The aim of this part of the work was to locate the pressure for which the lattice parameter a of Li2AsCl (P-6m2) equals 3.7862 Å within a tolerance of 0.0100 Å. The calculations were carried out with PET-OMAD-S in UPET 0.3.1. Since runs are possible only at 0, 2, 4, 6 and 8 GPa, the answer is restricted to these values.

We began at 8 GPa, where the calculation yields 3.5474 Å.

It is known that pressure usually shortens the lattice parameters. As the current result was too low, this pointed to 6 GPa as the next setting, and the run there gave 3.5911 Å.

Because the value moved towards the target but fell short, we went on to 4 GPa, where the calculation yields 3.6436 Å.

From a linear estimate through the previous two runs, the target should lie at about -1.4 GPa. The closest setting that can be used is 0 GPa, and it gives 3.7855 Å.

The result is thus within the tolerance, and the search concluded after four runs in total.